Finding a crystal with a chosen electron affinity among films that contain silicon

This section records a search among 12 films that contain silicon for one with an electron affinity of 3.66 eV, with a tolerance of 0.09 eV. Candidates are calculated one after another with PBE using Quantum ESPRESSO. The geometries were taken from an earlier relaxation with PBEsol. The table below gives the band gap of each candidate, taken from earlier calculations.

\begin{tabular}{lrrr}
\hline
candidate & crystal structure & film & band gap (eV) \\
\hline
Si3F(111) & – & 9 Å, H-capped, F at the surface & 0.9 \\
Y2Si2O7(110) & C2/m & 16.1 Å & 4.3 \\
Al2SiO5(001) & Cmcm & 4.5 Å & 2.8 \\
Si3Br(111) & – & 9 Å, H-capped, Br at the surface & 0.9 \\
Si15Sb2N18(0001) & – & 7 Å, Sb at the surface & 1.5 \\
Si2SeO3(0001) & – & 7 Å, Se at the surface & 2.4 \\
SiO2(001) & rutile & 5.4 Å & 4.3 \\
Si5Sn(11-20) & P3m1 & 7.9 Å, H-capped & 1.2 \\
SiGeO4(001) & P2\_1/c & 9.4 Å & 2.7 \\
Si2Ge2AsN3O2(100) & – & 10 Å, As at the surface & 1.5 \\
ZnSiN2(100) & Pna2\_1 & 13.1 Å & 2.1 \\
Si5Se2O8(10-10) & – & 7 Å, Se at the surface & 1.4 \\
\hline
\end{tabular}

The choice is guided by earlier results for films that contain silicon: within that group, those with a larger band gap mostly show a smaller electron affinity.

Beginning with Si3F(111), the result is 5.75 eV.

The value is too high. A crystal with a larger band gap is taken next, Al2SiO5(001) (2.8 eV), and gives 2.40 eV.

A linear estimate from the last two results places the target at a band gap of about 2.1 eV. The nearest remaining candidate is ZnSiN2(100), at 2.1 eV, which yields 3.41 eV.

The result is below the target, which points to a crystal with a smaller band gap. Si15Sb2N18(0001), whose band gap is 1.5 eV, gives 3.67 eV.

This is the crystal sought, as its value is close enough to 3.66 eV.